# Tuning the surface energy of InP (zinc blende) by thickness of a film with (110) faces

The aim was to find the thickness of a film with (110) faces at which the surface energy of InP (zinc blende) came to 0.584 J/m², within 0.001 J/m². The runs used PBE in VASP 6.6.1. Only a fixed set of settings was available for the simulations: 4.2, 8.4, 12.6 and 16.8 Å.

The initial run was made at 8.4 Å and gave 0.572 J/m². The first value was too low. Without knowing which way to move, we ran a second calculation at 4.2 Å, which gave 0.464 J/m². That step went the wrong way, so the next run was at 12.6 Å, on the other side. It gave 0.582 J/m². That step went the right way but not far enough, so the next run was at 16.8 Å, further on. It gave 0.584 J/m². That was close enough to 0.584 J/m², and the search ended after four runs.

For reference, the runs appear below in the sequence in which they were performed.

```
thickness (Å),surface energy (J/m²)
8.4,0.572
4.2,0.464
12.6,0.582
16.8,0.584
```